## Which of the crystals that contain aluminium came closest to the wanted density

In this example we had 14 crystals that contain aluminium and wanted to find one with a density of 8.7 g/cm³, within 0.2 g/cm³. We calculated the density with r2SCAN in the unnamed code, one candidate at a time.

To guide the search, we used the mean atomic mass, which was already known for all candidates. The table below gives it.

| candidate | structure | mean atomic mass (u) |
|---|---|---|
| Al6Sb3As2P | P31m | 59.0 |
| AlRu2Si | P4/mmm | 64.3 |
| AlIn3Se4 | Pm-3m | 85.9 |
| Al2GaIn2B3P8 | Pm | 39.6 |
| Al2CuAg | Heusler | 56.3 |
| Y2ScAl2In3N8 | Cmm2 | 45.8 |
| Al3GaP2N2 | P3m1 | 30.1 |
| Ti3Al | P6_3/mmc | 42.6 |
| Al3SiC2 | P6_3/mmc | 22.2 |
| CrAl | P4/nmm | 39.5 |
| Al5NiCu4 | Cm | 44.8 |
| Sc2AlRu | P4/mmm | 54.5 |
| YSc3Al4In4N12 | P3m1 | 40.0 |
| Al3NiAgIr | P4mm | 73.3 |

We used a trend seen in earlier results for crystals that contain aluminium: those with a higher mean atomic mass mostly had a higher density. This guided which candidate we picked.

We started with Al3SiC2. Its density was 3.1 g/cm³.

The result was below the target. We therefore picked Al3NiAgIr, with a higher mean atomic mass of 73.3 u, and got 8.8 g/cm³.

This was the crystal we had been looking for, so the search stopped here.